Which of the crystals of space group P4/mmm that contain germanium has the elastic constant C13 we want

Out of 11 crystals of space group P4/mmm that contain germanium, we want the one with an elastic constant C13 of 127.5 GPa, give or take 6.0 GPa. Each candidate gets its own PET-OMat-S run in UPET 0.3.1.

First, the volume per atom of each candidate. These come from earlier calculations.

| candidate | volume per atom (Å³) |
|---|---|
| GePb3Se4 | 28.44 |
| NiRuGe2 | 13.55 |
| Fe6SiGe | 11.70 |
| GePb3S4 | 25.54 |
| Cs2GePbI6 | 48.09 |
| MnFe6Ge | 11.51 |
| Co6GeSnC2 | 10.90 |
| Cs2GePbCl6 | 34.33 |
| CuGeTeSe | 21.56 |
| GeSnS2 | 22.67 |
| Al3Ni5Ge2 | 12.39 |

We look at earlier results for crystals of space group P4/mmm that contain germanium. Those with a larger volume per atom mostly show a lower elastic constant C13. So we choose with that in mind.

Let's begin with CuGeTeSe. We get 27.9 GPa. The value is too low, so we move to a smaller volume per atom. We take Co6GeSnC2 (10.90 Å³) and get 148.5 GPa. Put a straight line through the last two results. It puts the target at a volume per atom of about 12.76 Å³. Of those left, Al3Ni5Ge2 comes closest, at 12.39 Å³. It gives 127.3 GPa. That is within the tolerance of the target. So we have found it, after three runs.